### Target mean nearest-neighbour distance for GaSb (wurtzite) and the shear strain between [1-100] and [11-20] that gets there

For GaSb (wurtzite), at which shear strain between [1-100] and [11-20] does the mean nearest-neighbour distance come to 2.6496 Å within 0.0006 Å? This is settled by PET-MAD-S 1.6 calculations in UPET 0.3.1. The set-up allows 0, +1.12, +2.25 and +3.38 % only, so any answer has to come from one of these.

Starting at 0 %, the result is 2.6573 Å. Value too high on the first run, at the limit of the range. With only one side left to try, +1.12 % is the obvious next step. It returns 2.6536 Å. The last two runs, joined by a straight line, point to roughly +2.3 %. Running at +2.25 %, the nearest available, gives 2.6500 Å. That is near enough to 2.6496 Å. Search finished after three runs.